This search looked for a substitution energy of 1.161 eV, within 0.070 eV, among 13 gallium-doped crystals. The substitution energy was computed candidate by candidate with PBE in GPAW 26.7.0. Each candidate's change in volume per atom, as obtained in earlier calculations, is given in the following table.

```
candidate  crystal structure                                                               defect  change in volume (%)
VSiC2                   P3m1                                           Ga-doped, cell of 36 atoms                  1.16
Li                       hcp                                           Ga-doped, cell of 36 atoms                 −2.97
GeSn             zinc blende                                           Ga-doped, cell of 32 atoms                 −1.40
Cs2PbCl6               Fm-3m                                           Ga-doped, cell of 36 atoms                 −1.60
MgCu4Sn                F-43m                                           Ga-doped, cell of 24 atoms                 −1.33
SiGe5                     R3                                           Ga-doped, cell of 24 atoms                  0.54
Li2ZnSnS4                I-4                                           Ga-doped, cell of 32 atoms                 −1.54
Sn4SeS7                  R3m                                           Ga-doped, cell of 24 atoms                 −2.09
Cu2ZnSnS4                I-4                                           Ga-doped, cell of 32 atoms                 −1.59
Cr3Si                  Pm-3n                                           Ga-doped, cell of 32 atoms                  0.66
SiGe3                   P3m1                                           Ga-doped, cell of 32 atoms                  0.16
Si14GeSn               P-42m                                           Ga-doped, cell of 32 atoms                  0.61
SiGe                    Amm2  Ga-doped, −1.2% biaxial strain in the (100) plane, cell of 32 atoms                  0.18
```

The search drew on earlier results for gallium-doped crystals, in which a larger change in volume per atom mostly coincided with a higher substitution energy. Candidate 1, Ga-doped SiGe, gave a substitution energy of 0.340 eV. The result lay below the target. The next candidate, Ga-doped VSiC2, had a larger change in volume per atom (1.16 %) and gave 1.187 eV. This was the crystal sought, and the search for 1.161 eV ended after two runs.